This search looked for the strain along [100] under uniaxial stress at which SrCaTi2O6 (Pmm2) had a volume per atom of 11.92 Å³, within 0.01 Å³. All runs used r2SCAN in the unnamed code. Only the settings 0, +0.75, +1.5 and +2.25 % were accessible to the calculations.

The search began with a run at +0.75 % and a result of 11.85 Å³. The next setting followed from physics: stretching a crystal usually gives it more volume. As the value was too low, we ran +2.25 %, which gave 11.92 Å³. With this result inside the tolerance, the search was complete after two runs.